**Picking one crystal from crystals of space group Pm by its density**

This search goes through 12 crystals of space group Pm, one at a time, until one shows a density of 4.960 g/cm³ within 0.100 g/cm³. Method: r2SCAN in VASP. Candidates with their known mean atomic mass:

| candidate | mean atomic mass (u) |
|---|---|
| Cd3Hg3Te4S2 | 126.13 |
| ZrTa3Si3Ge | 98.87 |
| AlGa2InSb3P | 84.69 |
| In4TeS3 | 85.38 |
| Si2Sn | 58.29 |
| ZrNb3C2N2 | 52.75 |
| SiGe3Sn6 | 95.82 |
| ScAl2InN4 | 33.72 |
| SiGe5N8 | 35.95 |
| MgZn2HgS4 | 60.49 |
| HfV2NiSi4 | 56.43 |
| YScAl4N6 | 27.15 |

For crystals of space group Pm, earlier calculations found a higher density mostly where the mean atomic mass is higher. The next candidate is picked on that basis.

First candidate: MgZn2HgS4, with a density of 4.604 g/cm³. To raise the result, the next crystal has a higher mean atomic mass: In4TeS3, at 85.38 u. Its calculation gives 5.191 g/cm³. Linear estimate from the last two results: a mean atomic mass of about 75.59 u. Next is AlGa2InSb3P (84.69 u), the closest left, with 4.984 g/cm³. Close enough to 4.960 g/cm³, so this crystal is the one looked for.